We look for a crystal with a band gap of 1.5 eV, within 0.1 eV. There are 10 crystals of space group P-43m that contain carbon to choose from. Each candidate is calculated on its own, with LDA in Quantum ESPRESSO.

The table below shows the volume per atom for each candidate. These values come from earlier calculations.

| candidate | volume per atom (Å³) |
|---|---|
| Ti3NbC4 | 12.799 |
| Si7C | 16.790 |
| Si3C5 | 8.943 |
| Ti3TaC4 | 12.790 |
| SiGe3C4 | 11.227 |
| Si4GeC3 | 12.325 |
| Si3GeC4 | 10.474 |
| Ti3SnC4 | 13.283 |
| Ti3SiC4 | 11.967 |
| Ga4C | 15.066 |

This rule holds for crystals of space group P-43m that contain carbon in earlier results: if the volume per atom is larger, the band gap is mostly smaller. It guides the search.

The first candidate is Ga4C. The calculation gives 0.0 eV.

The value is below the target. So the next crystal should have a smaller volume per atom. Si3GeC4 has 10.474 Å³, and it gives 1.6 eV.

This matches the target of 1.5 eV. The search ends here.